The mean nearest-neighbour distance of GaP (R-3m) as a function of biaxial strain in the (11-20) plane

At which biaxial strain in the (11-20) plane does the mean nearest-neighbour distance of GaP (R-3m) reach 2.2763 Å, within 0.0010 Å? We answered this with calculations using r2SCAN in the unnamed plane-wave code. Calculations are available only at -1, -0.5, 0, +0.5 and +1 %, so the answer is limited to these settings.

We started at 0 %, which gives 2.2913 Å. It is known that stretching a crystal usually moves its atoms apart. As the value so far is too high, the search turned to −1 %, where the result was 2.2765 Å. That is close enough to the target, 2.2763 Å, and the search stops here after two runs.